At which pressure does Ga2SeS (P-6m2) reach a lattice parameter a of 3.602 Å, within 0.004 Å? We answer that by running SevenNet-0+D3(BJ) calculations in SevenNet 0.13.0. The runs are limited to 0, 1, 2 and 3 GPa, with nothing in between.

We start at 0 GPa and get 3.674 Å. The value so far is too high, and we know that pressure usually shortens the lattice parameters. That points us to 2 GPa, which gives 3.622 Å. From a straight line through the last two runs, the target should be around 2.8 GPa. We run at 3 GPa, the nearest available setting, and get 3.601 Å. That's within the tolerance of the target, so we can stop here.